The share of Ni replaced by Pt at which Ta2Ni (I4/mcm) reaches a given lattice parameter c

Using r2SCAN in the unnamed code, we look for the share of Ni replaced by Pt that gives Ta2Ni (I4/mcm) a lattice parameter c of 4.957 Å, within 0.020 Å. Calculations are available only at the following settings: 0, 25, 50, 75 and 100 %.

Starting at 25 %, we find 4.911 Å. Since the value is too low and a single run gives no direction, a further run follows at 75 %. It gives 5.081 Å. A straight line through the last two points meets the target at about 39 %. The nearest available setting, 50 %, yields 4.969 Å. This lies within the tolerance of the target, so the search ends after three runs.